Aim: among 10 crystals that contain nitrogen, find one with an effective hole mass of 0.39 mₑ, within 0.03 mₑ. Candidates are calculated one by one with WC in GPAW 26.7.0. Before these calculations, each structure was relaxed with PBEsol. Earlier calculations give the following band gap for the candidates.

```
candidate,band gap (eV)
ZnBe2N2 (P-3m1),3.2
Be2CdN2 (P-3m1),1.3
AlN (wurtzite),4.1
ScAlGaIn3N6 (Cm),0.9
SiGeSnN4 (Cm),1.1
NaN3 (R-3m),4.0
Ga3AlN4 (P3m1),2.4
AlGa2B3N6 (Cm),2.9
CaBe2N2 (P-3m1),1.9
Si4GeSnN8 (Pm),2.8
```

For crystals that contain nitrogen, band gap and effective hole mass have mostly risen together in earlier results: a larger band gap, a larger effective hole mass. Candidates are picked accordingly.

Run 1: SiGeSnN4. Result 0.66 mₑ.

Since the value is above the target, ScAlGaIn3N6 follows, with its smaller band gap of 0.9 eV. It gives 0.39 mₑ.

This crystal is the one sought. Search complete.